Search for a target mean nearest-neighbour distance among crystals that contain hafnium

The mean nearest-neighbour distance of 13 crystals that contain hafnium is calculated one candidate at a time, with MACE-MPA-0 in MACE 0.3.16, until one comes within 0.0200 Å of 2.3021 Å.

The following table gives the known mean atomic mass of every candidate.

```
candidate      structure  mean atomic mass (u)
HfTiO4            P2_1/c                    48
HfTiGe2O6           Amm2                    47
HfFeNi              Imma                    98
HfSiGe2O8            P-1                    40
ZrHf2TiO8             P1                    52
SrCaHfTiO6           I-4                    45
HfSi2GeO8           Cmm2                    36
ZrHfCrN3            P3m1                    61
Hf2CrCN2          I4/mmm                    75
Zr2Hf4C3N3          C2/m                    81
Sr4ZrHf2NbO12     I4/mmm                    54
HfSiGeSnO8          Cmmm                    44
KHf2BiO6            C2/m                    70
```

The choice was guided by a trend found in earlier results for crystals that contain hafnium: where the mean atomic mass is higher, the mean nearest-neighbour distance is mostly larger as well.

The first calculation, for Hf2CrCN2, yields a mean nearest-neighbour distance of 2.1678 Å.

This result is too low, so a crystal with a higher mean atomic mass is taken next: Zr2Hf4C3N3, with 81 u. It gives 2.2885 Å.

Its value lies within the tolerance, and it is thus the crystal sought.